Finding the pressure that gives ZnCdAsCl (R3m) a chosen volume per atom

For ZnCdAsCl (R3m), the question is which pressure gives a volume per atom of 24.1 Å³ within 0.1 Å³. It is answered with PBEsol calculations, run in VASP 6.6.1. Calculations can be run only at the settings 0, 0.5, 1, 1.5 and 2 GPa, so the answer has to be taken from among these values.

A first run is made at 0 GPa. It gives 25.5 Å³. Here the value is too high, and pressure lowers the volume per atom. This points to 1 GPa as the next setting, which yields 24.7 Å³. The result approached the target but fell short, so the search continues at 2 GPa, which gives 24.1 Å³. This is close enough to the target to fall within the tolerance, and the search finishes with three runs.

Below, the same runs are summarized in a single table, ordered as they were carried out.

| pressure (GPa) | volume per atom (Å³) |
|---|---|
| 0 | 25.5 |
| 1 | 24.7 |
| 2 | 24.1 |